At which biaxial strain in the (110) plane does the Drude plasma energy of Li (fcc) reach 6.476 eV, within 0.005 eV? We answer this with LDA calculations in Elk 10.4.9. The crystal structures were relaxed beforehand with a different method, PBEsol. Only 0, +1.2, +2.4 and +3.6 % can be chosen as settings for a run.

We begin with 0 %, which gives 6.578 eV.

The first run used a setting at one end of the range, and its value came out too high. That leaves only settings on one side, so the next run uses +1.2 %, which gives 6.564 eV.

The last step went the right way but not far enough, so we go further, to +3.6 %. This gives 6.476 eV.

That is within the tolerance, and the search ends here.